You vary the share of Au replaced by In for Au (bcc) until its density of states near the Fermi level comes to 0.462 states/eV per atom within 0.020 states/eV per atom. The calculations run in the unnamed plane-wave code with PBEsol. Only the settings 0, 25, 50, 75 and 100 % are available for runs.

A first calculation at 75 % gives 0.409 states/eV per atom.

This lies too low. To learn which way the value moves, a second run at 100 % follows, giving 0.493 states/eV per atom. None of the available settings works. The results for 75 % and 100 % enclose the target of 0.462 states/eV per atom, and both lie outside the tolerance. Of the two, 100 % comes closest with 0.493 states/eV per atom. A linear estimate places the target at about 91 %.